A crystal with a minimum direct gap of 3.39 eV within 0.10 eV is sought among 11 crystals that contain lead. The calculations, performed one candidate at a time, employ HSE06 in VASP 6.6.1. All calculations were performed on structures previously relaxed at the PBE level.

For every candidate, the mean atomic mass is available beforehand and is summarized in the table.

```
candidate         structure  mean atomic mass (u)
CdPbS2                 P3m1                  95.9
Pb2SeS                 P3m1                 131.4
HfTiPb2O6               R3m                  73.7
SrTi2PbO6              Amm2                  48.7
Sc2SnPbO6               R-3                  51.2
CsPbI3     cubic perovskite                 144.2
PbAs2O6               P-31m                  50.3
Ta2Pb2O7              Fd-3m                  80.8
CdPbSeS                P3m1                 107.7
CsPbF3     cubic perovskite                  79.4
SrHf2PbO6              Pmm2                  74.8
```

Within crystals that contain lead, a higher mean atomic mass has mostly been found together with a smaller minimum direct gap in previous results, and this observation informs which candidate is examined next.

The first candidate is Pb2SeS, with a calculated minimum direct gap of 1.85 eV. The result being too low, the search proceeds to CsPbF3, whose mean atomic mass of 79.4 u is lower. It returns 4.00 eV. From a straight line through the last two results, a mean atomic mass of about 94.2 u is expected to meet the target. The remaining candidate nearest to this is CdPbS2, at 95.9 u, giving 2.62 eV. Drawing a straight line through the last two points, the target corresponds to a mean atomic mass near 86.7 u. Of those left, Ta2Pb2O7 is closest at 80.8 u, and its result is 2.62 eV. The search ends without a crystal meeting the target of 3.39 eV. Given the computed values and the selection rule, a suitable crystal should have a mean atomic mass in the range 79.4 u to 80.8 u, yet no untried candidate lies in that range. The nearest value, 4.00 eV, was obtained for CsPbF3.